# Lattice parameter c of crystals of the NiAs type: screening for a target value

One candidate at a time, AM05 calculations in SIESTA are used to find which of 9 crystals of the NiAs type reaches a lattice parameter c of 7.264 Å, to within 0.090 Å. Already available for all candidates is the mean atomic mass:

| candidate | mean atomic mass (u) |
|---|---|
| NbTe | 110.3 |
| SiGe | 50.4 |
| NiSb | 90.2 |
| CoP | 45.0 |
| PbS | 119.6 |
| NbN | 53.5 |
| InSn | 116.8 |
| PbTe | 167.4 |
| TiTe | 87.7 |

Earlier results for crystals of the NiAs type show that those with a higher mean atomic mass mostly have a larger lattice parameter c. This trend, which holds for crystals of the NiAs type, was used to guide the choice.

Starting with SiGe, a lattice parameter c of 5.781 Å is obtained. To raise the value, InSn is calculated (mean atomic mass 116.8 u, higher): 6.436 Å. This is too low, so a crystal with a higher mean atomic mass is taken next: PbTe, with 167.4 u. It gives 7.935 Å. This is too high, so a crystal with a lower mean atomic mass is taken next: PbS, with 119.6 u. It gives 7.318 Å. This crystal is the one sought, and the search ends here.